**Finding the strain along a shortest lattice vector under uniaxial stress that gives As2Se3 (single layer) its target minimum direct gap**

We want the strain along a shortest lattice vector under uniaxial stress at which the minimum direct gap of As2Se3 (single layer) comes to 0.939 eV, give or take 0.010 eV. Calculations with WC in PySCF 2.15.1 should tell us. We did not relax the structures in this step. That had already been done with LDA. Keep in mind that the calculations can only be done at -2.4, -1.2, 0, +1.2 and +2.4 %.

At 0 %, the first result is 0.858 eV.

That is too low, and one run does not show which way to move, so the second run goes at +1.2 %. It gives 0.807 eV.

A linear estimate from the last two points puts the target near -1.9 %, so we run the closest setting, -2.4 %, and get 0.962 eV.

The runs at -2.4 % and 0 % fall on either side of the target. A run at -1.2 %, between the two, gives 0.910 eV.

Bottom line: no available setting meets the tolerance. The results for neighbours -2.4 % and -1.2 % sit on either side of 0.939 eV. The nearer one is -2.4 %, at 0.962 eV, and a straight-line fit between the two reaches the target at about -1.9 %.